PBE+D3(BJ) calculations in CP2K 2026.2 are run on 12 crystals that contain sulfur, one at a time, until one shows an effective hole mass of 0.30 mₑ within 0.04 mₑ.

The minimum direct gap of every candidate is known from earlier calculations and listed below.

\begin{tabular}{lr}
\hline
candidate & minimum direct gap (eV) \\
\hline
Cd5TeSe2S2 (I-4m2) & 0.48 \\
BiSbTe2S (R3m) & 0.34 \\
Zn4CdTe2S3 (R3m) & 0.33 \\
Zn4Te2SeS (Pm) & 0.34 \\
Mg5TeSe2S2 (I-4m2) & 2.00 \\
MgZn4Se4S (Imm2) & 1.48 \\
La4Te3S3 (R3m) & 0.96 \\
In6Se5S (Cm) & 0.36 \\
In2S3 (Cc) & 1.45 \\
GaCuS2 (I-42d) & 0.71 \\
Ag3SI (R3) & 0.89 \\
AlGa2InS6 (R3) & 1.09 \\
\hline
\end{tabular}

Among crystals that contain sulfur, a larger minimum direct gap has mostly gone with a larger effective hole mass in earlier results, and the search uses this.

The first calculation, for In2S3, gives an effective hole mass of 0.53 mₑ. Since the value exceeds the target, we pick AlGa2InS6, with a smaller minimum direct gap of 1.09 eV. Its result is 0.64 mₑ. Contrary to what its minimum direct gap suggests, the value for AlGa2InS6 moved away from the target. Factors other than the minimum direct gap matter, and the search goes on. To bring the value down, the next choice has a smaller minimum direct gap: Cd5TeSe2S2, with 0.48 eV, giving 0.19 mₑ. A linear estimate from the last two results places the target near a minimum direct gap of 0.63 eV. The closest candidate left is GaCuS2, at 0.71 eV, which yields 0.32 mₑ. This crystal is the one that was looked for, so the search ends after four runs.